This record follows a search through 11 crystals that contain magnesium for a maximum zone-centre phonon frequency without LO shift of 578 cm⁻¹, within 10 cm⁻¹. Each candidate is calculated in turn with PET-OMat-S, using UPET 0.3.1.

Earlier calculations provide the bulk modulus for all candidates. They are collected here.

```
candidate,bulk modulus (GPa)
LiNdMgHg (F-43m),39.0
Mg2Zn2TeS3 (P3m1),51.0
Mg5HgS6 (P3m1),53.6
Mg3Zn3In4N8 (C2),64.5
Mg7PbTe2Se6 (Amm2),39.0
MgZn5Se2S4 (P3m1),61.2
Mg2ZnCdO4 (P3m1),109.3
MgCo6Si3Ge3 (P-6m2),165.3
Mg4CdSnO6 (P-3m1),130.0
Mg4Te2SeS (P3m1),39.5
MgZr4AlC2 (P-6m2),96.0
```

Among crystals that contain magnesium, a higher bulk modulus has mostly gone with a higher maximum zone-centre phonon frequency without LO shift in earlier results. We use this to pick the next candidate.

1. The search begins with MgZn5Se2S4, and the result is 353 cm⁻¹.
2. The value lies below the target. The next candidate, Mg4CdSnO6, has a higher bulk modulus of 130.0 GPa and yields 576 cm⁻¹.

The search therefore ends with this crystal.